Task: find the share of Zn replaced by Cr that brings the distance to the site's neighbours of ZnS (wurtzite) to 2.3762 Å. The result may deviate by 0.0002 Å. We compute with PET-OMat-S in UPET 0.3.1. We can run the calculation at 0, 5.56, 12.5 and 25 %, and at no other setting.

At 0 %, the first run yields 2.3596 Å. An extreme setting was tried first. The value there is too low. Only one direction is left open. Setting 12.5 % is run next. It yields 2.3768 Å. The results at 0 % and 12.5 % bracket the target. We try 5.56 %, which lies in between. The value is 2.3758 Å. The search ends without a match. Neighbouring settings 5.56 % and 12.5 % bracket the target 2.3762 Å. Both results lie outside the tolerance. Setting 5.56 % comes closest, with 2.3758 Å. Interpolating between the two gives about 8.3 %.

Below is the complete list of runs, in the order in which they were done.

| share replaced (%) | mean distance to neighbours (Å) |
|---|---|
| 0 | 2.3596 |
| 12.5 | 2.3768 |
| 5.56 | 2.3758 |